### Searching crystals that contain nitrogen for a specified effective electron mass

Which of 12 crystals that contain nitrogen has an effective electron mass of 0.811 mₑ, within 0.020 mₑ, is determined by calculating the effective electron mass of one candidate at a time with r2SCAN in the unnamed code. Before these calculations, all structures were relaxed with PBE. The table below lists the band gap of each candidate, taken from earlier calculations.

| candidate | band gap (eV) |
|---|---|
| Zr3Hf3N8 (Imm2) | 1.1 |
| Ge5SnN8 (Pm) | 1.7 |
| YScAlInN4 (Cm) | 2.0 |
| Si2PbN4 (Cc) | 1.0 |
| Hf3Si3N8 (Imm2) | 1.7 |
| Al2Ga3InN6 (Cm) | 2.1 |
| Sn3N4 (P6_3/m) | 0.3 |
| Zr3Sn3N8 (Imm2) | 1.3 |
| YIn2BN4 (I4/mmm) | 0.7 |
| YAlIn2N4 (I4/mmm) | 0.5 |
| Sc2Al3BN6 (Cm) | 3.0 |
| Ge2SnN4 (R3m) | 1.1 |

Earlier results show that for crystals that contain nitrogen the effective electron mass is mostly larger when the band gap is larger. The choice of candidates follows this trend.

Zr3Hf3N8 is calculated first. Its effective electron mass is 0.297 mₑ.

As the result lies below the target, Sc2Al3BN6 is chosen next for its larger band gap of 3.0 eV. It yields 0.812 mₑ.

This lies within the tolerance, which identifies this crystal as the one sought.